This part looks for the biaxial strain in the (100) plane that gives MnFe3 (P4/mmm) a Fermi velocity of 2.595 ×10⁵ m/s, within 0.007 ×10⁵ m/s. All runs use optB88-vdW in VASP 6.6.1. All calculations start from structures relaxed with PBEsol. We can only run the calculation at 0, +1, +2 and +3 %.

Our first run is at 0 % and gives 2.468 ×10⁵ m/s. A first run at the outermost setting gave a value that was too low. The only way to go from there is toward the other end, so we tried +1 % next and got 2.497 ×10⁵ m/s. The last step went the right way but not far enough, so we go further, to +2 %. That gives 2.552 ×10⁵ m/s. A straight line through the last two runs reaches the target at about +2.8 %. The nearest available setting is +3 %, which gives 2.599 ×10⁵ m/s. That is inside the tolerance for a target of 2.595 ×10⁵ m/s, so we stop after four runs.